**Step by step: reaching a chosen mean nearest-neighbour distance in AlCo (CsCl type) by changing the biaxial strain in the (111) plane**

We want to find the biaxial strain in the (111) plane at which AlCo (CsCl type) has a mean nearest-neighbour distance of 2.437 Å, allowing 0.001 Å either way. Each run is a calculation with PBEsol in the unnamed code. Runs are available at 0, +0.75, +1.5 and +2.25 % and at no other settings.

Our starting point is 0 %, which gives 2.445 Å. The value from the first run, made at the end of the range, is too high. The remaining settings all lie on one side, so +1.5 % comes next. It yields 2.429 Å. A straight line through the last two runs reaches the target at about +0.75 %. The nearest available setting is +0.75 %, which gives 2.437 Å. That result is close enough to 2.437 Å, and we can stop.